### Determination of the biaxial strain in the (001) plane yielding a specified density for Hf3CN2 (C2/m)

The question is at which biaxial strain in the (001) plane the density of Hf3CN2 (C2/m) comes to 13.98 g/cm³, within 0.03 g/cm³. It was answered by calculations with PET-MAD-S 1.6 using UPET 0.3.1. Runs are restricted to the settings -3, -2, -1 and 0 %.

The calculation at −2 %, the first of the series, gave 13.77 g/cm³. The result up to this point was too low. This, together with the fact that stretching a crystal usually lowers its density, led to −3 % being calculated next, and 13.98 g/cm³ was obtained. This lies within the tolerance, and the search was ended after two runs.